The question is at what strain along [0001] under uniaxial stress the density of Ga4Te3Se (P3m1) reaches 5.228 g/cm³, to within 0.007 g/cm³. It is answered by calculations with r2SCAN+D3(BJ) in VASP 6.6.1. Worth bearing in mind that runs are limited to 0, +1, +2 and +3 %.

First run at 0 %: 5.317 g/cm³. Current result too high. Physically, stretching a crystal usually lowers its density. That points towards +1 %, which returns 5.269 g/cm³. By a linear estimate the target sits at about +1.9 %, so the next run is at the nearest available setting, +2 %. Result: 5.224 g/cm³. That is within the tolerance of the target, so the search stops here after three runs.

For the record, every run described above, oldest first:

\begin{tabular}{lr}
\hline
strain (\%) & density (g/cm³) \\
\hline
0 & 5.317 \\
1 & 5.269 \\
2 & 5.224 \\
\hline
\end{tabular}